Which biaxial strain in the (0001) plane yields a band gap of 0.499 eV (within 0.005 eV) for Na3P (P6_3/mmc)? We answer with PBEsol calculations in VASP 6.6.1. Runs are possible at -2, -1, 0, +1 and +2 %, and at no other setting.

We start at 0 % and obtain 0.450 eV. The value is too low. A single run cannot show the direction, so a second run at -2 % follows and gives 0.496 eV. We accept this result, since it falls within the tolerance around the target 0.499 eV. The search ends after two runs.